How a crystal with a target band gap is picked out from crystals that contain nitrogen

Here it is shown how one of 12 crystals that contain nitrogen can be found with a band gap within 0.100 eV of 5.879 eV. Each calculation is made with HSE06@PBE in GPAW 26.7.0 and covers a single candidate. For the relaxation of the crystal structures, which was done before these calculations, LDA had been used.

Each candidate has a known mean atomic mass, and these values are listed in the following table.

| candidate | structure | mean atomic mass (u) |
|---|---|---|
| YAlGa2N4 | Pm | 38.92 |
| Si4GePbN8 | R3m | 36.02 |
| Nb3AlGa2N8 | Pm | 39.80 |
| GeSnN2 | Ima2 | 54.84 |
| MgGeN2 | Pna2_1 | 31.24 |
| Si3N4 | P6_3/m | 20.04 |
| Al3InN4 | Pm-3m | 31.47 |
| Zr3N4 | Fd-3m | 47.10 |
| Hf3Ge3N8 | C2 | 61.82 |
| Zr5SiN8 | I-4 | 42.59 |
| HfSi2N4 | Pm | 41.53 |
| YAlGaN3 | Cm | 37.94 |

From earlier results it is known that, for crystals that contain nitrogen, the band gap is mostly smaller when the mean atomic mass is higher. This rule, which is limited to crystals that contain nitrogen, is followed here. The search is started with YAlGa2N4. Its band gap comes out as 2.956 eV. This result is too low, so a crystal with a lower mean atomic mass is chosen next: Si3N4, whose mean atomic mass is 20.04 u. It gives 5.861 eV. With this crystal the target is reached, so no further candidates need to be calculated.